Wanted is the share of Hf replaced by Ti at which the distance to the site's neighbours of Hf3Te2 (I4/mmm) comes to 3.0571 Å, give or take 0.0005 Å. The answer comes from calculations with r2SCAN+rVV10 in the unnamed plane-wave code. The available settings are limited to 0, 3.7, 6.67 and 16.67 %.

The first run is at 3.7 % and gives 3.0580 Å. The value is above the target. With one point the direction is unknown. A second run at 0 % gives 3.0937 Å. The direction was wrong, so the next run is at 6.67 %, on the other side. It gives 3.0568 Å. This is within the tolerance. The search ends. An exact value of 3.0571 Å would lie at about 5.93 %, by interpolation between the runs.

Below is every run from this search, earliest first.

```
share replaced (%)	mean distance to neighbours (Å)
3.7	3.0580
0	3.0937
6.67	3.0568
```